One of 10 crystals that contain silicon is to be found whose longitudinal speed of sound is 3.2 km/s, to within 0.2 km/s. PET-MAD-S 1.6 calculations in UPET 0.3.1 treat one candidate at a time. Each candidate's mean atomic mass, known in advance, is given below.

| candidate | structure | mean atomic mass (u) |
|---|---|---|
| Si5C7 | C2 | 19 |
| W2Si3Ge | P4mm | 87 |
| TaSi4Ge4C | R3m | 60 |
| Si2SnC | P31m | 47 |
| Si5Ge4SnC2 | Cm | 48 |
| ZnSiBi2 | R3m | 128 |
| TiSiC2 | P-4m2 | 25 |
| Si4GeC3 | P-43m | 28 |
| Si7C5 | Cm | 21 |
| TiNbSi4 | Pmma | 42 |

For crystals that contain silicon, a higher mean atomic mass has mostly gone with a lower longitudinal speed of sound in earlier results, and the choice follows this. Si4GeC3 is calculated first and gives 9.6 km/s. Since the value is too high, the next candidate has a higher mean atomic mass: ZnSiBi2, with 128 u. Result: 3.2 km/s. This crystal meets the target 3.2 km/s, and the search ends.